For YSc2In2N5 (Cm), the density depends on the biaxial strain in the (001) plane. The aim is a density of 6.143 g/cm³, within 0.010 g/cm³. We calculate it with SevenNet-0 in SevenNet 0.13.0. Runs are possible at -1, 0, +1 and +2 %, and at no other setting.

The search starts at 0 %, which gives 6.210 g/cm³. So far the result is too high. It is known that stretching a crystal usually lowers its density. The search therefore moves to +2 %. The value there is 6.068 g/cm³. A straight line through the two latest results suggests about +0.9 %. Since +1 % is the nearest setting, we run there. It gives 6.139 g/cm³. That value falls within the tolerance, and the search stops here.